Selecting a crystal with a target band gap from crystals that contain zinc

Among 15 crystals that contain zinc, the aim was to find one with a band gap of 0.5 eV within 0.1 eV. The band gap was calculated for one candidate at a time with PBE in Quantum ESPRESSO 7.5. The mean nearest-neighbour distance of each candidate, known from earlier calculations, is listed below.

| candidate | structure | mean nearest-neighbour distance (Å) |
|---|---|---|
| LiZn2Ir | Heusler | 2.613 |
| ZnSn2S3 | P-3m1 | 2.765 |
| ZrZn3 | Fm-3m | 2.769 |
| Zn6Te2Se3S | P3m1 | 2.481 |
| Zn4Se3S | P-43m | 2.418 |
| Zn2GaInO5 | P6_3/mmc | 1.999 |
| Zn3AlGa2Tl3O12 | Cm | 1.998 |
| Zn2TeSe | P-6m2 | 2.765 |
| ZnCd3Te2Se2 | Cmm2 | 2.636 |
| Zn2CdS3 | Imm2 | 2.388 |
| CaZn2Cu3 | Cmmm | 2.618 |
| La4ZnPdO8 | C2/m | 2.157 |
| Sr2ZnWO6 | P2_1/c | 2.077 |
| MgZnO2 | P-1 | 2.132 |
| NbZn3 | Cu3Au type | 2.780 |

Among crystals that contain zinc, earlier results showed that the band gap was mostly smaller where the mean nearest-neighbour distance was larger, and candidates were chosen accordingly.

For Sr2ZnWO6, the first crystal calculated, the result was 3.1 eV.

As the last result was too high, the search moved to a larger mean nearest-neighbour distance and took NbZn3 (2.780 Å), giving 0.0 eV.

According to a linear estimate, the target corresponded to a mean nearest-neighbour distance of about 2.667 Å. The next candidate was ZnCd3Te2Se2 (2.636 Å), which gave 0.4 eV.

The crystal ZnCd3Te2Se2 met the target with 0.4 eV, after three runs.